The question was which of 13 crystals that contain gallium had a band gap of 5.167 eV, within 0.200 eV. We calculated the band gap one candidate at a time, with PBE0@PBE in GPAW 26.7.0. Before these calculations, the structures were relaxed with PBEsol.

The table below lists the known mean atomic mass of each candidate.

| candidate | structure | mean atomic mass (u) |
|---|---|---|
| Ga3As2PO12 | C2 | 32.3 |
| SrGaGeH | P3m1 | 57.7 |
| MgGa2O4 | spinel | 32.5 |
| LiGaS2 | R3m | 35.2 |
| AlGaIn2As4 | I-4 | 78.3 |
| AlGa5N6 | P3m1 | 38.3 |
| YGaP2 | P3m1 | 55.1 |
| AlGa3As2P2 | Cmm2 | 56.0 |
| Ga2O3 | R-3c | 37.5 |
| AlGa2Sb3 | Cm | 88.6 |
| GaInAsP | P3m1 | 72.6 |
| MgGa2In2CdO8 | Pm | 45.3 |
| LaYGa2O6 | R32 | 46.3 |

For crystals that contain gallium, earlier data linked mean atomic mass and band gap. A higher mean atomic mass mostly came with a smaller band gap. That guided which candidate we tried.

1. A first calculation on AlGaIn2As4 gave a band gap of 1.616 eV.
2. This was too low. We picked MgGa2In2CdO8, with a lower mean atomic mass of 45.3 u. The result was 3.541 eV.
3. That was too low. So a crystal with a lower mean atomic mass came next: Ga3As2PO12, with 32.3 u. It gave 6.125 eV.
4. We drew a straight line through the last two results. It reached the target at a mean atomic mass of about 37.1 u. The closest remaining candidate was Ga2O3 (37.5 u). It gave 5.126 eV.

This was the crystal we were looking for. The search stopped.